Which biaxial strain in the (001) plane gives Ba4MgZnAs4 (I222) a band gap of 0.680 eV, to within 0.004 eV? This is determined by calculations with PBE in GPAW. The available settings are -2.25, -1.5, -0.75 and 0 %, and runs at any other setting are not possible.

The first run, at 0 %, gives 0.725 eV. Too high at the extreme setting, so the next run moves inward. At -1.5 % the result is 0.683 eV. At -1.5 %, the result is 0.683 eV, which meets the target of 0.680 eV. This took two runs.